# Finding the biaxial strain in its plane that gives ScSbTeSe2 (single layer) a chosen maximum zone-centre phonon frequency without LO shift

We want to find the biaxial strain in its plane at which ScSbTeSe2 (single layer) has a maximum zone-centre phonon frequency without LO shift of 250.96 cm⁻¹, give or take 0.70 cm⁻¹. The runs use PBE in GPAW 26.7.0. Keep in mind that calculations can be run only at 0, +0.5, +1 and +2 %, so the answer has to be one of these settings.

At +0.5 %, the first calculation gives 247.54 cm⁻¹. Too low so far. We need a second point to see the trend, and a run at +1 % gives 244.15 cm⁻¹. Drawing a straight line through the last two results, we expect the target at about 0.00 %. The nearest setting we can use is 0 %, and it gives 250.88 cm⁻¹. Since this is within the tolerance, we stop here.